Among 13 films that contain zinc, we look for an electron affinity of 3.514 eV within 0.040 eV. Candidates are run one after another with PBE+D3(BJ) in SIESTA. All crystal structures used here come from an earlier relaxation with PBE.

Known values of the band gap, taken from earlier calculations, are given for all candidates in the table.

```
candidate         crystal structure    film  band gap (eV)
Mg2ZnTe2S(11-20)               P3m1   8.7 Å            2.1
ZnS(11-20)                      R3m   5.8 Å            3.0
ZnCd2Te3(100)                 I-4m2   6.8 Å            1.7
MgZnO2(100)                  Pmn2_1   8.3 Å            2.2
ZnCdTe2(11-20)                 P3m1   6.8 Å            2.1
Zn2SeS(11-20)                  P3m1   5.9 Å            2.8
Zn3CdS4(11-20)                 P3m1   7.8 Å            2.6
Zn4CdTeS4(11-20)                R3m   4.0 Å            2.9
MgZnSe2(10-10)               P6_3mc   3.6 Å            2.7
Mg2ZnCdO4(11-20)                R3m   4.7 Å            1.1
ZnSiN2(010)                  Pna2_1   6.3 Å            2.5
Mg3ZnO4(110)                 P4/mmm  10.7 Å            2.6
ZnCd2Se3(100)                 I-4m2   6.4 Å            1.7
```

The choice is guided by earlier results for films that contain zinc: where the band gap is larger, the electron affinity is mostly smaller.

A first run on Zn2SeS(11-20) yields 3.350 eV. Too low. Moving to a smaller band gap, we try Zn3CdS4(11-20) (2.6 eV) and get 3.494 eV. Here the search ends, since this is the crystal that was looked for.